Problem: at which strain along [0001] under uniaxial stress does the volume per atom of MgSiO3 (R3c) reach 8.62 Å³, within 0.02 Å³? Calculations with MACE-MPA-0 in MACE answer this. The set of settings for which results can be obtained is limited to -3, -1.5, 0, +1.5 and +3 %.

First run: +1.5 %, result 8.74 Å³. The last result is too high, and stretching a crystal usually gives it more volume. Accordingly, 0 % is tried next. It yields 8.65 Å³. Not yet far enough. Continuing to -1.5 % yields 8.57 Å³. The search ends without a match. The neighbouring settings -1.5 % and 0 % give results on either side of 8.62 Å³, and both lie outside the tolerance. The nearer of the two is 0 % (8.65 Å³). Linear interpolation places the target at about -0.6 %.

For reference, the runs are tabulated here in the order in which they were carried out.

```
strain (%),volume per atom (Å³)
1.5,8.74
0,8.65
-1.5,8.57
```